Strain along [010] under uniaxial stress and the volume per atom of GaIn3Sb2As2 (Pmm2)

At which strain along [010] under uniaxial stress does the volume per atom of GaIn3Sb2As2 (Pmm2) reach 29.068 Å³, within 0.010 Å³? This is answered by calculations with LDA in CP2K. Runs can be carried out at -1, -0.5, 0, +0.5 and +1 %, and at no other setting.

At 0 %, the starting point, the result is 29.185 Å³. So far the value is too high. It is known that stretching a crystal usually gives it more volume. The search therefore moves to -0.5 %, with the result 29.133 Å³. A straight line through the last two runs reaches the target at about -1.12 %. The nearest available setting is -1 %, which gives 29.063 Å³. The result lies within the tolerance of the target value, and the search stops after three runs.